**Which biaxial strain in the (001) plane gives Pd3Pt3Si2Ge (Amm2) the strain normal to the plane we want?**

In this exercise, we look for the biaxial strain in the (001) plane at which Pd3Pt3Si2Ge (Amm2) has a strain normal to the plane of 4.9 %, to within 0.5 %. The calculations use PET-OMat-S in UPET 0.3.1. You can only run the calculation at the following settings: -2.4, -1.2, +1.2 and +2.4 %.

The calculation at +2.4 % comes out at −4.4 %. We move to −1.2 %, since the value so far is too low and a crystal that is stretched in a plane usually gets thinner across it. This run gives 2.5 %. The linear estimate from the last two runs is about −2.5 %. Of the available settings, −2.4 % is nearest. It gives 4.9 %. That is close enough to the target of 4.9 %, and we stop after three runs.